Here are 11 crystals that contain lanthanum. We want one whose density comes to 5.9 g/cm³, within 0.1 g/cm³. Candidates are calculated one after another with PBE in VASP. Each candidate comes with a known mean atomic mass:

```
candidate   structure  mean atomic mass (u)
LaLuAl2O6       P-3m1                    46
CaLa2SnO6         R-3                    53
LaTiSeO2       P4/mmm                    60
KLaTi2O6         Pmm2                    37
LaNi3Sn2       P6/mmm                    92
La2Mg17      P6_3/mmc                    36
LaLu2YO6           Pm                    67
La2C             R-3m                    97
LaAuSi         I4_1md                   121
CsLaNF            R3m                    76
LiLa2ZnGa2      P-6m2                    82
```

The choice of candidates draws on a trend seen in crystals that contain lanthanum. There, a higher mean atomic mass mostly goes with a higher density.

The first calculation is for KLaTi2O6. It yields 5.0 g/cm³. This is below the target. A candidate with a higher mean atomic mass should help, and CaLa2SnO6 has one, at 53 u. Its result is 5.9 g/cm³. The result falls within the tolerance. This is the crystal the search set out to find.